The aim is to find which of 10 crystals that contain lanthanum has a minimum direct gap of 1.2 eV, to within 0.2 eV. The minimum direct gap is calculated with HSE06@PBE in GPAW, one candidate at a time. The structures used had previously been relaxed with PBEsol.

Each candidate is listed below together with its mean atomic mass, which is already known.

```json
[
  {"candidate": "LaBi3O8", "structure": "Cm", "mean atomic mass (u)": 74.49},
  {"candidate": "LaLuMgSe4", "structure": "I4mm", "mean atomic mass (u)": 93.44},
  {"candidate": "NaLaTa2O7", "structure": "P4/mmm", "mean atomic mass (u)": 57.80},
  {"candidate": "LaLu2YO6", "structure": "R32", "mean atomic mass (u)": 67.38},
  {"candidate": "La3Y3TaNbSe14", "structure": "P1", "mean atomic mass (u)": 93.77},
  {"candidate": "Ba2LaNbO6", "structure": "C2/m", "mean atomic mass (u)": 60.25},
  {"candidate": "K2LaAgCl6", "structure": "Fm-3m", "mean atomic mass (u)": 53.77},
  {"candidate": "LaAlO3", "structure": "I4/mcm", "mean atomic mass (u)": 42.78},
  {"candidate": "SrLaGaO4", "structure": "I4mm", "mean atomic mass (u)": 51.46},
  {"candidate": "La2HSe2I", "structure": "Pmm2", "mean atomic mass (u)": 93.94}
]
```

Previous work on crystals that contain lanthanum shows that a higher mean atomic mass usually goes with a smaller minimum direct gap. Within crystals that contain lanthanum, this serves as a guide when choosing which candidate to calculate.

Beginning with Ba2LaNbO6, the result is 5.2 eV. Too high, so the search moves to a higher mean atomic mass. La2HSe2I, at 93.94 u, yields 1.3 eV. The crystal sought has therefore been found, after two runs.